### The ionisation energy of SnSe2 (single layer) as a function of biaxial strain in its plane, and where it hits the target

The aim is to find the biaxial strain in its plane at which SnSe2 (single layer) has an ionisation energy of 6.57 eV, to within 0.02 eV. The runs use PBE in CP2K 2026.2. Only the settings 0, +1.5, +3 and +6 % are available, so the search is limited to these values.

The first run, at 0 %, gives 6.24 eV. The value from the first run, made at the extreme setting, is too low. With only one direction left, we take +3 % next. The result is 6.47 eV. Right direction, but still short. Going on to +6 % gives 6.56 eV. The value lies within the tolerance of the target, so no further runs are needed.